Calculations with PBEsol in GPAW are used to find out at which biaxial strain in the (001) plane the in-plane stress of Sc2GeTe2Se2 (I-4m2) equals -1.555 GPa, to within 0.300 GPa. Only the settings -1.6, -0.8, +0.8 and +1.6 % can be computed.

The first run, at +1.6 %, gives 2.392 GPa. A result that is too high can be corrected with a known relation, namely that more stretching needs more tensile stress. Following it, the search continues at +0.8 %, which gives 1.261 GPa. The change was in the right direction but too small. Moving further, to -0.8 %, gives -1.390 GPa. That is close enough to the target of -1.555 GPa, and the search stops after three runs.